Locating the pressure at which Cu3AsP2Cl2 (Fmm2) attains a given lattice parameter a

We sought the pressure at which the lattice parameter a of Cu3AsP2Cl2 (Fmm2) reaches 6.54 Å to within 0.02 Å, using PBE calculations in GPAW 26.7.0. Runs are available at 0, 1.5, 3, 4.5 and 6 GPa and at no other settings.

We began at 0 GPa, which yielded 6.68 Å.
It is known that pressure usually shortens the lattice parameters. With the current value too high, the search moved to 3 GPa, where the result was 6.44 Å.
A linear estimate based on the last two runs places the target near 1.8 GPa. We therefore calculated at 1.5 GPa, the closest available setting, and obtained 6.55 Å.
The result is within the tolerance, and no further runs were needed. In total the search took three runs.

The runs set out above are listed again below, in the order in which they were completed.

```
pressure (GPa)  a (Å)
0                6.68
3                6.44
1.5              6.55
```